Calculations with MACE-MPA-0 in MACE are used to find, among 16 crystals of two elements, one with a volume per atom of 7.971 Å³ within 0.400 Å³. Each calculation treats a single candidate.

The following table lists the candidates together with the mean atomic mass of each, already known.

| candidate | structure | mean atomic mass (u) |
|---|---|---|
| CoGe | P-3m1 | 65.78 |
| GdO | zinc blende | 86.62 |
| CuRu | P3m1 | 82.31 |
| AlCo | P3m1 | 42.96 |
| Ag4Bi | Ccce | 128.09 |
| YIr2 | cubic Laves | 157.78 |
| Ti3W | Fm-3m | 81.86 |
| Al2Ni | I4_1/amd | 37.55 |
| BP | R-3m | 20.89 |
| RhSi | Pnma | 65.50 |
| IrRu4 | Cm | 119.30 |
| La2P | I4/mmm | 102.93 |
| FeNi7 | Fm-3m | 58.34 |
| Ti2W3 | C2/m | 129.45 |
| SiO2 | Pbcn | 20.03 |
| GeO2 | P6_322 | 34.88 |

Within crystals of two elements, those with a higher mean atomic mass have in earlier results mostly shown a larger volume per atom. The next candidate is chosen with this in mind.

1. For Ag4Bi, the first candidate, the calculation gives 22.145 Å³.
2. This is too high, so a crystal with a lower mean atomic mass is taken next: SiO2, with a mean atomic mass of 20.03 u. It gives 7.936 Å³.

This crystal is therefore the one sought, and the search ends.